Calculations with PBEsol in Quantum ESPRESSO are made, one candidate after another, to find which of 15 crystals of space group R3m reaches a formation energy of -0.96 eV/atom within 0.07 eV/atom. For each of the candidates, the volume per atom is already known from previous calculations and is shown below.

<table>
<tr><th>candidate</th><th>volume per atom (Å³)</th></tr>
<tr><td>Hg2AsBr</td><td>31.3</td></tr>
<tr><td>Li2Cd2PN</td><td>15.4</td></tr>
<tr><td>CdPbTeSe</td><td>27.6</td></tr>
<tr><td>Sc2GaIn2N5</td><td>11.4</td></tr>
<tr><td>GaInCdO4</td><td>12.7</td></tr>
<tr><td>Sc2O3</td><td>12.1</td></tr>
<tr><td>Cd4Hg4Te3Se4S</td><td>30.3</td></tr>
<tr><td>AlBPN</td><td>11.4</td></tr>
<tr><td>HfTaVC2</td><td>12.2</td></tr>
<tr><td>Zn3Be2TeS4</td><td>18.7</td></tr>
<tr><td>LiAlSe2</td><td>22.7</td></tr>
<tr><td>YScN2</td><td>16.0</td></tr>
<tr><td>CdSiAs2</td><td>24.6</td></tr>
<tr><td>Si3GeSnC3</td><td>13.8</td></tr>
<tr><td>Hg2PI</td><td>31.3</td></tr>
</table>

The choice follows a trend seen in earlier results for crystals of space group R3m, in which a larger volume per atom mostly goes with a higher formation energy.

1. For Hg2PI, the first candidate, the calculation yields -0.11 eV/atom.
2. As the result exceeds the target, the next candidate should have a smaller volume per atom. LiAlSe2, with 22.7 Å³, gives -0.93 eV/atom.

This crystal therefore meets the requirement, and the search ends.